Among 9 crystals of the WC type, we look for one that reaches a degree of spin polarisation near the Fermi level of 48.26 %, within 2.00 %, calculating each candidate with PBE in GPAW 26.7.0. We use crystal structures that PBEsol relaxed beforehand. We start from the mean atomic mass of each candidate, which the table gives:

| candidate | mean atomic mass (u) |
|---|---|
| CoCu | 61.24 |
| FeCo | 57.39 |
| FePd | 81.13 |
| CoRh | 80.92 |
| CoAg | 83.40 |
| HfV | 114.72 |
| FePt | 125.46 |
| FeCu | 59.70 |
| VC | 31.48 |

Among crystals of the WC type, a higher mean atomic mass mostly goes with a higher degree of spin polarisation near the Fermi level, as earlier results show. The search uses this to choose its candidates.

Starting with CoRh, we find a degree of spin polarisation near the Fermi level of 5.47 %. This is too low, so the next candidate has a higher mean atomic mass: HfV, with 114.72 u. It gives 48.72 %. This crystal is therefore the one the search looks for.